Which biaxial strain in the (001) plane gives LiAlO2 (P4_12_12) a band gap of 4.82 eV, to within 0.01 eV? This is determined by calculations with PBE in GPAW. The structures used here come from an earlier relaxation with PBEsol. The available settings are -0.5, 0, +0.5 and +1 %, and runs at any other setting are not possible.

The first run, at 0 %, gives 4.79 eV.

Since one run cannot show the direction, and the value is below the target, the next run is at -0.5 %. It yields 4.82 eV. That meets the target of 4.82 eV. Search complete.